Among 11 crystals that contain scandium, one with a mean nearest-neighbour distance of 1.9337 Å within 0.0500 Å is sought. Each candidate is calculated separately using PET-MAD-S 1.6 in UPET. The following table gives the known mean atomic mass of every candidate.

| candidate | mean atomic mass (u) |
|---|---|
| ScGa2InN4 (R-3m) | 44.4 |
| ScZn2Au (Heusler) | 93.2 |
| LuSc2F9 (Cmmm) | 36.3 |
| Ba2ScTaO6 (Amm2) | 59.7 |
| ScSb (rock salt) | 83.4 |
| Lu2ScIn9 (P-3m1) | 119.0 |
| ScAuPb2 (Heusler) | 164.1 |
| ScGaO3 (Pnma) | 32.5 |
| ScIn3N4 (Cm) | 55.7 |
| ScAlGa6O12 (P1) | 34.1 |
| Sc4AlBN6 (P3m1) | 25.1 |

The choice was guided by earlier results for crystals that contain scandium, in which a higher mean atomic mass mostly comes with a larger mean nearest-neighbour distance.

The search begins with ScGa2InN4, which gives 2.1740 Å.

The value exceeds the target. Next is Sc4AlBN6, whose mean atomic mass is lower, at 25.1 u. The result is 1.9068 Å.

Since the result agrees with 1.9337 Å, this crystal is the one that was looked for.